Let me now determine at which thickness of a film with (100) faces the mean nearest-neighbour distance of NbW2Si6 (C2/m) equals 2.443 Å to within 0.008 Å. I calculate it with PBE, running VASP. Runs are possible at 4, 8, 12 and 16 Å, and at no other settings.

I begin at 12 Å, which gives 2.579 Å.

The value is too high. With only one run I cannot yet tell in which direction to move, so I make a second run at 8 Å, which gives 2.562 Å.

That moved in the right direction, though not far enough. The next run is at 4 Å, further on, and gives 2.437 Å.

That is within the tolerance, so I stop here.